## Determination of the strain along [100] under uniaxial stress that sets the uniaxial stress of B8PN7 (Cm)

To find the strain along [100] under uniaxial stress giving B8PN7 (Cm) a uniaxial stress of 11.6 GPa (tolerance 1.0 GPa), a series of GFN1-xTB calculations was run in tblite. Permitted settings for the runs: -1.6, -0.8, +0.8 and +1.6 %.

Run 1 at −0.8 % gives −6.1 GPa.

So far the value is too low. It is known that more stretching needs more tensile stress. The next setting is therefore +0.8 %, which gives 6.0 GPa.

The linear estimate is +1.54 %. The next run is therefore at +1.6 %, and it gives 11.6 GPa.

The deviation from the target is within the tolerance, which ends the search.